Thickness of a film with (11-20) faces needed for a target minimum direct gap in Al2PN (P3m1)

Task: find the thickness of a film with (11-20) faces at which the minimum direct gap of Al2PN (P3m1) reaches 1.11 eV, within 0.08 eV. Calculations with PBEsol in VASP 6.6.1. Runs are available only at 3.5, 5.2, 6.9 and 8.6 Å.

Start at 5.2 Å. Result: 1.57 eV. Too high. One run does not show the direction, so a second run at 8.6 Å: 1.06 eV. This is within the tolerance around the target of 1.11 eV, so the search ends here after two runs.